Calculations with HSE06@PBE in GPAW are used to find at which biaxial strain in its plane the minimum direct gap of MoTeS (single layer) comes to 1.77 eV, within 0.02 eV. The structures used here had been relaxed beforehand with PBE. Runs could be performed at -2, -1, 0, +1 and +2 % and at no other settings.

The search begins at 0 %, which gives 1.97 eV.
Too high as it stands, the result leaves the direction open, so the next run is placed at -2 %. It gives 2.14 eV.
By a linear estimate from the last two runs, the target lies at about +2.4 %. At +2 %, the nearest setting available, the value is 1.77 eV.
That result is within the tolerance, and no further runs were needed.